### AlF3 (R-3c): finding the right biaxial strain in the (0001) plane for a target minimum direct gap

What biaxial strain in the (0001) plane puts the minimum direct gap of AlF3 (R-3c) at 13.518 eV? Within 0.020 eV is good enough. We try settings one by one with GLLB-SC in GPAW. The structures weren't relaxed with the same method. That was done beforehand with PBEsol. The choices are -3, -1.5, 0, +1.5 and +3 %. Those are the only settings we can run.

We start at -1.5 %. That gives 13.617 eV.

We're above the target. Which way to move? One run can't say. So we try -3 %, and get 13.690 eV.

Draw a straight line through the last two runs. It hits the target at about +0.5 %. The nearest setting we can use is 0 %. There we get 13.522 eV.

That is inside the tolerance. We end the search after three runs.